The band gap as a selection criterion for crystals of space group P-43m

Out of 13 crystals of space group P-43m we seek one whose band gap is 2.0 eV to within 0.1 eV, computing the band gap for one candidate at a time with PBE in FLEUR. The geometries come from a prior relaxation with PBEsol, a method other than the one used for the properties. For every candidate, the mean atomic mass is known in advance:

```json
[
  {"candidate": "Y3AlN4", "mean atomic mass (u)": 44},
  {"candidate": "AlB3N4", "mean atomic mass (u)": 14},
  {"candidate": "TaCu3S4", "mean atomic mass (u)": 62},
  {"candidate": "Cu4Br3Cl", "mean atomic mass (u)": 66},
  {"candidate": "Zn3CdTe4", "mean atomic mass (u)": 102},
  {"candidate": "Na3LiCl4", "mean atomic mass (u)": 27},
  {"candidate": "RbHfCu3Se4", "mean atomic mass (u)": 86},
  {"candidate": "Si5Ge3", "mean atomic mass (u)": 45},
  {"candidate": "Al3InAs4", "mean atomic mass (u)": 62},
  {"candidate": "GaAl3As4", "mean atomic mass (u)": 56},
  {"candidate": "In4SbAs3", "mean atomic mass (u)": 101},
  {"candidate": "SiC7", "mean atomic mass (u)": 14},
  {"candidate": "Be4TeSe3", "mean atomic mass (u)": 50}
]
```

The choice of candidates is guided by a trend seen in earlier results for crystals of space group P-43m: where the mean atomic mass is higher, the band gap is mostly smaller. Starting with Al3InAs4, the calculated band gap is 1.4 eV. The value is too low, so the search turns to a lower mean atomic mass: Be4TeSe3, at 50 u, gives 2.0 eV. That is within the tolerance, so this is the crystal the search was meant to find.